Which of 12 films with (001) faces that contain germanium has an ionisation energy of 5.39 eV, within 0.20 eV? We calculate the ionisation energy for one candidate at a time with HSE06 in VASP. The structures were relaxed beforehand with PBE. Earlier calculations give the band gap of each candidate:

```
candidate	crystal structure	film	band gap (eV)
TiGe2O6(001)	C2	11.7 Å	5.848
Ge5S2O8(001)	–	9 Å, S at the surface	2.722
Ge(001)	P4_32_12	9.0 Å, H-capped	1.888
Ge2Sn3O10(001)	–	8 Å, Ge at the surface	1.970
SiGeO4(001)	P2_1/c	9.4 Å	4.368
Ru2SiGe(001)	P2_1	9.7 Å	0.415
GeSnO4(001)	P2/c	5.1 Å	4.303
Si2GeO6(001)	–	8 Å, Ge at the surface	2.863
Ge5Se2O8(001)	–	9 Å, Se at the surface	2.326
Si2GeN4(001)	P2_1/m	13.6 Å	2.645
Si3Ge(001)	Cmcm	7.8 Å, H-capped	1.909
GeO2(001)	P4_12_12	9.1 Å	3.751
```

In films with (001) faces that contain germanium, a larger band gap tends to come with a higher ionisation energy. Earlier results show this, and it steers the next pick.

The first calculation, for GeO2(001), gives an ionisation energy of 9.34 eV. This lies above the target. We move to a smaller band gap and pick Ru2SiGe(001) (0.415 eV). It gives 4.92 eV. Since the value is too low, the next candidate has a larger band gap. That is Ge(001), with 1.888 eV. Its result is 5.44 eV. This is the crystal we looked for.